For PtWSe2S2 (C2/m), we look for the pressure at which the lattice parameter a comes to 12.358 Å, allowing 0.030 Å either way. We use r2SCAN+rVV10 in VASP 6.6.1 for each calculation. Only the settings 0, 1, 2 and 3 GPa can be used for the runs, so we have to pick from this list.

At 2 GPa, the first calculation gives 12.188 Å. The value so far is too low. Since pressure usually shortens the lattice parameters, the next run uses 1 GPa, and it gives 12.357 Å. We have hit the target of 12.358 Å closely enough, so no more runs are needed. In total the search took two runs.